Calculations with MS2 in GPAW 26.7.0 are used to find, among 15 crystals of space group P-6m2, a crystal whose mean nearest-neighbour distance equals 3.222 Å to within 0.040 Å. Only one candidate is calculated at a time.

The following table gives the known mean atomic mass of each candidate.

| candidate | mean atomic mass (u) |
|---|---|
| LuBe2N2Cl | 43 |
| Y2ScAlO6 | 35 |
| Ag3BrCl2 | 79 |
| BaLiP | 58 |
| BaLiAs | 73 |
| KSrCO3F | 29 |
| NaSrCO3F | 27 |
| RbSrCO3F | 36 |
| Ba2TlPCl2 | 97 |
| YBe2N2Cl | 28 |
| Be2GaN2Cl | 25 |
| Li3BrCl2 | 29 |
| BaScGeH | 64 |
| LaBe2N2Cl | 37 |
| Be2InN2Cl | 33 |

Earlier results for crystals of space group P-6m2 show that those with a higher mean atomic mass mostly have a larger mean nearest-neighbour distance. This was used to guide the choice of candidates.

A first calculation is performed for BaScGeH and yields a mean nearest-neighbour distance of 2.537 Å.

A crystal with a higher mean atomic mass is required because the result lies below the target. Ba2TlPCl2, with a mean atomic mass of 97 u, is calculated next and gives 3.206 Å.

This is within the tolerance of the target, 3.222 Å, and this crystal is therefore identified as the one sought. The search ended after two runs.